Adjusting biaxial strain in its plane to reach a target band gap in Sb2Te2Se (single layer)

At which biaxial strain in its plane does the band gap of Sb2Te2Se (single layer) reach 0.72 eV, within 0.01 eV? We answer this with calculations using PBE in FLEUR MaX-R8.1. The crystal structures were relaxed beforehand with a different method, PBEsol. The available settings are -0.8, 0, +0.8 and +1.6 %. Values between them cannot be run.

Run 1 is at −0.8 % and gives 0.88 eV. The result of the first run, made at the edge of the range of settings, was above the target. This leaves settings on one side only. Of these, +0.8 % is run next, with the result 0.80 eV. The target is not yet reached, but the direction is correct. The next setting is +1.6 %, which gives 0.72 eV. This is within the tolerance, so the search ends.